Searching crystals of space group I-4m2 for a chosen minimum direct gap

The goal was to find, among 11 crystals of space group I-4m2, a crystal with a minimum direct gap of 0.53 eV, give or take 0.08 eV. Candidates were calculated one by one with LDA in Quantum ESPRESSO 7.5. The structures used here had first been relaxed with PBE. The mean atomic mass was already known for every candidate, as the table below lists.

| candidate | mean atomic mass (u) |
|---|---|
| Cd4HgS5 | 81 |
| Al2Ga3N5 | 33 |
| Al2Ga3P5 | 42 |
| YSc2InN4 | 44 |
| Al2Ga3As5 | 64 |
| Al2GaAs3 | 58 |
| YSc2GaN4 | 38 |
| ZrHfTi2O8 | 41 |
| AlGa2P3 | 43 |
| Al3As2P | 44 |
| HfTiSi2O8 | 34 |

The choice of candidates drew on a pattern seen earlier in crystals of space group I-4m2: where the mean atomic mass was higher, the minimum direct gap was mostly smaller.

ZrHfTi2O8 was calculated first. Its minimum direct gap came to 3.35 eV.

That was too high, so the next candidate had a higher mean atomic mass: Cd4HgS5, with 81 u. It gave 0.37 eV.

Since the value was below the target, Al2Ga3As5 was tried next, with a lower mean atomic mass of 64 u. The result was 0.51 eV.

This crystal met the target, and the search ended there.